Screening crystals of space group I-4 for a target band gap

Which of 13 crystals of space group I-4 has a band gap of 0.78 eV? A deviation of up to 0.10 eV is accepted. The band gap is computed with LDA in GPAW, for one crystal after another. Before these calculations, the structures had been relaxed with HSE06.

The table below gives the known mean atomic mass of each candidate.

| candidate | mean atomic mass (u) |
|---|---|
| ZnBeGeSnP4 | 49 |
| Lu4GeSnTe2 | 143 |
| SiPbO4 | 50 |
| Zn4SiGeO8 | 35 |
| BeAg2SnS4 | 59 |
| AlGaAg2S4 | 55 |
| MgGa2SiAs4 | 61 |
| SnSiO4 | 35 |
| InCu2BS4 | 48 |
| CdCu2SnS4 | 61 |
| CdCuAgSiTe4 | 103 |
| CuAgHgSiTe4 | 114 |
| TiSiO4 | 23 |

For crystals of space group I-4, earlier results show a trend. Where the mean atomic mass is higher, the band gap is mostly smaller. The choice of candidates follows this trend.

Candidate one is MgGa2SiAs4. It yields 0.39 eV.

Since the value is too low, the next crystal needs a lower mean atomic mass. ZnBeGeSnP4 has a mean atomic mass of 49 u. Its calculated value is 0.84 eV.

This crystal meets the tolerance. The search among candidates is complete.